## Data on ZnGa4CdO8 (C2/m): biaxial strain in the (001) plane and the resulting density

The density of ZnGa4CdO8 (C2/m) is to be brought to 6.177 g/cm³, within 0.007 g/cm³, by adjusting the biaxial strain in the (001) plane. Each setting is calculated with SevenNet-0 using SevenNet 0.13.0. Calculations are available only at the following settings: -1, -0.5, 0, +0.5 and +1 %.

A first calculation at -1 % gives 6.196 g/cm³. Because stretching a crystal usually lowers its density, a value that is too high points the search towards -0.5 %, where the result is 6.160 g/cm³. The search ends without a suitable setting. The target of 6.177 g/cm³ lies between the results for the adjacent settings -1 % and -0.5 %, yet both fall outside the tolerance. The closer of the two is -0.5 %, with 6.160 g/cm³. A straight line between them reaches the target at roughly -0.74 %.